Setting the band gap of SiO2 (I4_1/amd) by varying the strain along [001] under uniaxial stress

Which strain along [001] under uniaxial stress gives SiO2 (I4_1/amd) a band gap of 5.912 eV, allowing 0.010 eV? The answer comes from calculations with AM05, run in SIESTA 5.4.2. Runs can only be done at -2, -1, 0, +1 and +2 %. Nothing in between is available.

The first run, at 0 %, gives 5.858 eV.
This is too low, and a single run does not show which way to go. A second run at -2 % gives 5.976 eV.
A straight line through the last two runs reaches the target at about -0.9 %. The nearest available setting is -1 %, which gives 5.918 eV.
This meets the tolerance, which ends the search after three runs.